**Finding the pressure that gives Al6NiCu (P-6m2) a target volume per atom**

We want to find the pressure at which Al6NiCu (P-6m2) has a volume per atom of 13.50 Å³, give or take 0.08 Å³. The runs use MACE-MPA-0 in MACE. You can choose from 0, 3, 6 and 12 GPa. Other settings cannot be run.

Running at 0 GPa first, we obtain 15.07 Å³. The current result is too high. It is known that pressure lowers the volume per atom, so the search continues with 6 GPa. This gives 14.19 Å³. Drawing a straight line through the last two points puts the target near 10.7 GPa. We run at 12 GPa, the closest setting we can use, and get 13.51 Å³. That is close enough to 13.50 Å³, and the search ends after three runs.